Task: find the biaxial strain in the (0001) plane at which the strain normal to the plane of Hf2P (P-62m) reaches 1.04 %, within 0.30 %. We answer this with r2SCAN calculations in VASP. The available settings are -3, -1.5, +1.5 and +3 %. No other values can be used.

We start at -3 %. The result is 2.57 %. The current value is too high. Because a crystal that is stretched in a plane usually gets thinner across it, the next setting is +1.5 %. This run gives -1.25 %. From the last two runs, a straight line points to about -1.2 %. We use -1.5 %, the nearest available setting. The result is 1.24 %. That meets the target of 1.04 %. No more runs are needed.